Screening of crystals that contain nitrogen for a specified density

Using PBEsol in Quantum ESPRESSO 7.5, we calculated the density for one candidate at a time in order to find which of 11 crystals that contain nitrogen reaches 6.7 g/cm³ within 0.3 g/cm³.

The candidates and their known mean atomic masses are listed in the table below.

<table>
<tr><th>candidate</th><th>mean atomic mass (u)</th></tr>
<tr><td>Sr2HN (R-3m)</td><td>47.56</td></tr>
<tr><td>TaWN2 (Pmm2)</td><td>98.20</td></tr>
<tr><td>Sc3Se3N (P-62m)</td><td>55.11</td></tr>
<tr><td>Sc3GaN4 (R-3m)</td><td>32.58</td></tr>
<tr><td>YSc2N3 (I4/mmm)</td><td>36.81</td></tr>
<tr><td>GaAl3N4 (P3m1)</td><td>25.84</td></tr>
<tr><td>HfTaVN3 (P3m1)</td><td>75.40</td></tr>
<tr><td>Ga2PN (Ima2)</td><td>46.11</td></tr>
<tr><td>ScAlN2 (P4/nmm)</td><td>24.99</td></tr>
<tr><td>InB4N5 (R3m)</td><td>22.81</td></tr>
<tr><td>Sc3TlN (Pm-3m)</td><td>70.65</td></tr>
</table>

Earlier data for crystals that contain nitrogen suggest that the mean atomic mass and the density vary together: where the mean atomic mass is higher, the density is mostly higher as well. The choice of candidates followed this pattern.

Sr2HN was calculated first, with a density of 4.1 g/cm³. The result lies below the target. The next candidate, Sc3TlN, has a higher mean atomic mass (70.65 u) and gave 6.8 g/cm³. This crystal thus satisfies the target of 6.7 g/cm³ and concludes the search.